Effective electron mass across crystals that contain bromine: locating a match

Here 8 crystals that contain bromine are searched for an effective electron mass of 0.54 mₑ, within 0.02 mₑ. r2SCAN runs in GPAW take them one after another. Candidates and their band gap, from earlier calculations:

```
candidate    structure  band gap (eV)
CsPbIBr2        P4/mmm            1.7
Sr4IBr7             Cm            4.7
Li2AgSbBr6       Fm-3m            1.0
Ca2Br3Cl            Pm            5.1
NaAuBr2           R-3m            1.3
CsRbBr2O6          R3m            4.3
CsNaPdI2Br4      I-4m2            0.6
MgInBr3           Pnma            2.3
```

Earlier results for crystals that contain bromine show that a larger band gap mostly goes with a larger effective electron mass. This guides the choice.

A first run on Ca2Br3Cl returns an effective electron mass of 0.80 mₑ. The last result is above the target, so the search moves to a smaller band gap. CsRbBr2O6, with 4.3 eV, gives 0.83 mₑ. The rule of thumb fails for CsRbBr2O6, whose result drifted from the target. More than band gap is at work. To bring the value down, the next candidate has a smaller band gap: MgInBr3 (2.3 eV). It returns 0.54 mₑ. This is the crystal that was looked for.